Task: among 13 films with (100) faces that contain palladium, locate one whose net spin moment per atom lies within 0.060 μB of 1.522 μB. Each candidate gets its own PBE calculation in VASP. For each candidate, the density of states near the Fermi level is already known from earlier calculations. The table collects these values.

```json
[
  {"candidate": "MnFeNiPd(100)", "crystal structure": "Ama2", "film": "8.6 Å", "DOS within 0.2 eV of the Fermi level (states/eV per atom)": 0.80},
  {"candidate": "CoPd(100)", "crystal structure": "C2/m", "film": "13.1 Å", "DOS within 0.2 eV of the Fermi level (states/eV per atom)": 1.27},
  {"candidate": "Ni3PdPt(100)", "crystal structure": "–", "film": "8 Å, Pd at the surface", "DOS within 0.2 eV of the Fermi level (states/eV per atom)": 1.62},
  {"candidate": "Ni3Pd2(100)", "crystal structure": "C2/m", "film": "11.2 Å", "DOS within 0.2 eV of the Fermi level (states/eV per atom)": 1.65},
  {"candidate": "Pd2Pt2Ru(100)", "crystal structure": "–", "film": "8 Å, Ru at the surface", "DOS within 0.2 eV of the Fermi level (states/eV per atom)": 1.55},
  {"candidate": "Ni3Pd(100)", "crystal structure": "Pmmn", "film": "4.2 Å", "DOS within 0.2 eV of the Fermi level (states/eV per atom)": 1.87},
  {"candidate": "NiPd(100)", "crystal structure": "Pmmn", "film": "8.1 Å", "DOS within 0.2 eV of the Fermi level (states/eV per atom)": 1.73},
  {"candidate": "FeCoPd(100)", "crystal structure": "I4mm", "film": "7.0 Å", "DOS within 0.2 eV of the Fermi level (states/eV per atom)": 0.94},
  {"candidate": "CoNiPd(100)", "crystal structure": "I4mm", "film": "6.6 Å", "DOS within 0.2 eV of the Fermi level (states/eV per atom)": 1.18},
  {"candidate": "Fe3Co2Pd(100)", "crystal structure": "Cmmm", "film": "8.0 Å", "DOS within 0.2 eV of the Fermi level (states/eV per atom)": 0.92},
  {"candidate": "FePd3(100)", "crystal structure": "Pmmn", "film": "4.4 Å", "DOS within 0.2 eV of the Fermi level (states/eV per atom)": 0.98},
  {"candidate": "Co6Pd(100)", "crystal structure": "C2/m", "film": "8.4 Å", "DOS within 0.2 eV of the Fermi level (states/eV per atom)": 1.09},
  {"candidate": "Ni5Pd(100)", "crystal structure": "C2/m", "film": "12.4 Å", "DOS within 0.2 eV of the Fermi level (states/eV per atom)": 1.81}
]
```

Earlier results for films with (100) faces that contain palladium show that those with a higher density of states near the Fermi level mostly have a smaller net spin moment per atom. This guides the choice of candidates.

The calculation for Ni3PdPt(100), our first pick, gives 0.598 μB. We need a higher value and turn to Co6Pd(100), with a lower density of states near the Fermi level of 1.09 states/eV per atom. It returns 1.540 μB. This crystal is the one the search looks for, so it stops here.